**Selection of a crystal with a given ionisation energy from films with (110) faces that contain sulfur**

Among 11 films with (110) faces that contain sulfur, a crystal with an ionisation energy of 4.823 eV (tolerance 0.070 eV) is sought. Candidates are calculated one after the other with PBE using Quantum ESPRESSO. In the following table, the mean nearest-neighbour distance known from earlier calculations is shown for each candidate.

| candidate | crystal structure | film | mean nearest-neighbour distance (Å) |
|---|---|---|---|
| PbS(110) | rock salt | 10.6 Å | 2.873 |
| AgPS3(110) | C2/m | 22.6 Å | 2.151 |
| CuInS2(110) | I-42d | 7.9 Å | 2.316 |
| Pb5TeS4(110) | C2/m | 8.2 Å | 2.765 |
| PbSnS2(110) | Pmc2_1 | 14.8 Å | 2.661 |
| LaSO(110) | Cmce | 5.4 Å | 2.166 |
| SnS(110) | Pnma | 9.5 Å | 2.556 |
| Pb6SeS5(110) | P2/m | 3.7 Å | 2.653 |
| CdS(110) | zinc blende | 6.3 Å | 2.510 |
| BeS(110) | zinc blende | 8.6 Å | 2.063 |
| BaS(110) | rock salt | 13.7 Å | 3.090 |

For films with (110) faces that contain sulfur, a lower ionisation energy has mostly been found together with a larger mean nearest-neighbour distance in earlier results, and candidates are chosen on this basis. The first candidate is BeS(110), and its ionisation energy comes out as 6.529 eV. As the value lies above the target, Pb5TeS4(110) is selected, having a larger mean nearest-neighbour distance of 2.765 Å. It gives 4.632 eV. By a straight line through the last two points, the target lies near a mean nearest-neighbour distance of 2.694 Å. PbSnS2(110), with 2.661 Å, comes closest and gives 4.783 eV. The crystal sought is PbSnS2(110), with a value of 4.783 eV.